### Finding a crystal with a given maximum zone-centre phonon frequency without LO shift among crystals of space group F-43m

Which of 11 crystals of space group F-43m has a maximum zone-centre phonon frequency without LO shift of 126 cm⁻¹, within 20 cm⁻¹? We calculate the maximum zone-centre phonon frequency without LO shift with MACE-MPA-0 in MACE, one candidate at a time. The following table gives the known mean atomic mass for each candidate.

```json
[
  {"candidate": "SrNbCrPbO6", "mean atomic mass (u)": 54},
  {"candidate": "BaCaNbFeO6", "mean atomic mass (u)": 42},
  {"candidate": "SrCaScTcO6", "mean atomic mass (u)": 37},
  {"candidate": "AlCoCuRu", "mean atomic mass (u)": 63},
  {"candidate": "TaAlAgRu", "mean atomic mass (u)": 104},
  {"candidate": "CaMg4Sc", "mean atomic mass (u)": 30},
  {"candidate": "MgZnGa4O8", "mean atomic mass (u)": 35},
  {"candidate": "TaAlAgIr", "mean atomic mass (u)": 127},
  {"candidate": "NaHfTiBiO6", "mean atomic mass (u)": 55},
  {"candidate": "CdPtRhBi", "mean atomic mass (u)": 155},
  {"candidate": "BaNaZrNbO6", "mean atomic mass (u)": 44}
]
```

Earlier results for crystals of space group F-43m show that those with a higher mean atomic mass mostly have a lower maximum zone-centre phonon frequency without LO shift. We use this to guide the choice.

For CaMg4Sc, our first candidate, the calculation gives 304 cm⁻¹. Since we are above the target, we move to a higher mean atomic mass and try NaHfTiBiO6, with a mean atomic mass of 55 u. This gives 855 cm⁻¹. Unexpectedly, NaHfTiBiO6 lands further from the target than before. The mean atomic mass alone does not decide the result. We keep searching. Since we are above the target, we move to a higher mean atomic mass and try CdPtRhBi, with a mean atomic mass of 155 u. This gives 119 cm⁻¹. That meets the target of 126 cm⁻¹ within the tolerance, so this is the crystal we wanted.